## Selecting one of the crystals that contain mercury by its minimum direct gap

The search covers 13 crystals that contain mercury. Target: a minimum direct gap of 0.77 eV, within 0.07 eV. Each run is one PBE calculation in VASP for one candidate. The crystal structures were relaxed beforehand with PBEsol.

The mean atomic mass is already known for each candidate. The table lists it.

```
candidate,structure,mean atomic mass (u)
HgSO4,Pmn2_1,49.44
Zn3HgTe4,P6_3mc,113.39
Zn2CdHgSe4,P3m1,94.96
Mg3HgTe3S,Pmm2,86.05
ZnCdHgTe3,Imm2,126.86
Zn2CdHgTe4,P3m1,119.27
Cu6Hg3As4S12,R3,66.70
Cd5HgS6,P3m1,79.58
Hg6Si2O7,C2/m,91.45
HgPb2S3,P3m1,118.53
CdHgSn2Te4,Cm,132.60
Li4Hg2SiGeO8,Pm,41.10
HgPb5S6,P-6m2,119.08
```

Earlier results for crystals that contain mercury show that a higher mean atomic mass mostly goes with a smaller minimum direct gap. This guides the choice.

1. The search begins with Li4Hg2SiGeO8, which gives 1.98 eV.
2. Above the target. Next candidate: Hg6Si2O7, with a higher mean atomic mass of 91.45 u. Result: 1.78 eV.
3. This is too high. So the next crystal should have a higher mean atomic mass. We take CdHgSn2Te4, with mean atomic mass 132.60 u. It gives 0.64 eV.
4. From a straight line through the two most recent points, a mean atomic mass of about 127.91 u is expected to meet the target. Among those left, ZnCdHgTe3 (126.86 u) is nearest, and its result is 0.32 eV.
5. This is further from the target, not closer. So mean atomic mass does not explain everything. The search continues after ZnCdHgTe3. Since the result is too low, we choose a crystal with a lower mean atomic mass. This is Zn3HgTe4, at 113.39 u. Its result is 0.75 eV.

That matches the target. The search stops here.